Question: which of 8 films that contain arsenic reaches an electron affinity of 3.805 eV, within 0.030 eV? I compute candidates one by one using PBE+D3(BJ) in PySCF. The geometries come from an earlier relaxation with PBEsol.

The table below lists the band gap of every candidate, taken from earlier calculations.

| candidate | crystal structure | film | band gap (eV) |
|---|---|---|---|
| In2AsP(110) | – | 9 Å, P at the surface | 0.94 |
| AsP(11-20) | R3m | 9.1 Å | 0.22 |
| Al2AsP(010) | Pmc2_1 | 6.8 Å | 1.43 |
| In2SbAs(110) | – | 9 Å, Sb at the surface | 0.65 |
| Al2B3As5(11-20) | R3m | 3.6 Å | 1.51 |
| In3SbAsP(11-20) | P3m1 | 8.7 Å | 0.93 |
| InAs(110) | – | 9 Å, As at the surface | 0.89 |
| In2AsN(110) | – | 9 Å, N at the surface | 0.16 |

I rely on a trend from earlier results for films that contain arsenic: those whose band gap is larger mostly have an electron affinity that is smaller.

I start with In2AsN(110), which gives 4.668 eV. The result is above the target. Next is Al2AsP(010), whose band gap is larger at 1.43 eV. It gives 3.818 eV. This crystal fits the requirement. Search complete.